We have 12 crystals of four elements. We want one with a formation energy of −0.874 eV/atom, give or take 0.080 eV/atom. Each candidate is calculated in turn, using PBEsol in VASP. From earlier calculations, we have the following values of mean nearest-neighbour distance.

```
candidate    structure  mean nearest-neighbour distance (Å)
CaNiAgP2         I-4m2                                2.468
TaSnTe2S2         Imm2                                2.583
Sr3LaTa3O12        R3m                                2.058
Rb2HgSnTe4       I-42m                                3.021
Zn2CdTe2Se       I-4m2                                2.587
ScNbBr2N2        P-6m2                                2.191
CsLaSi2O6       P4/mmm                                2.021
ZrTi2Pb3O9        P4mm                                2.044
Mg3SnTe2Se2       Pmmm                                2.859
NaAsIN             R3m                                2.507
Y2GaAsN4            Pm                                1.999
InCd2AsO2       I4/mmm                                2.333
```

For crystals of four elements, past results show a trend. When the mean nearest-neighbour distance is larger, the formation energy is mostly higher as well. We let this guide the search. We begin with NaAsIN. Its calculated formation energy is −0.034 eV/atom. Since the value exceeds the target, the next candidate should have a smaller mean nearest-neighbour distance. This is ScNbBr2N2, at 2.191 Å, which yields −0.903 eV/atom. We have found the crystal we were looking for. The search is over.